For Bi3SbTe6 (R3m), the aim is a mean nearest-neighbour distance of 3.0747 Å within 0.0009 Å. The biaxial strain in the (001) plane is varied, and each setting is calculated with PBE+D3(BJ) in VASP. We were able to run the calculations at -1, -0.5, 0, +0.5 and +1 %, and at no other settings.

The initial setting is 0 %, and it gives 3.0837 Å. With the value too high, the choice of the next setting follows from the fact that stretching a crystal usually moves its atoms apart. Accordingly, -1 % is tried next, and it yields 3.0745 Å. The result is close enough to the target of 3.0747 Å, and the search stops after two runs. Between the runs, the interpolated setting for exactly 3.0747 Å is about -0.978 %.